Biaxial strain in the (0001) plane and the density of Ca2MgZn3O6 (R3)

Calculations with SevenNet-0 in SevenNet show at which biaxial strain in the (0001) plane the density of Ca2MgZn3O6 (R3) comes to 3.950 g/cm³, within 0.006 g/cm³. Only the settings -3, -2, -1 and 0 % are available for runs.

The search begins at 0 %, with a result of 3.909 g/cm³.
A value that is too low calls for a change of setting. Since stretching a crystal usually lowers its density, the change went toward -1 %. This gave 3.947 g/cm³.
This meets the target of 3.950 g/cm³ within the tolerance. The search ends after two runs.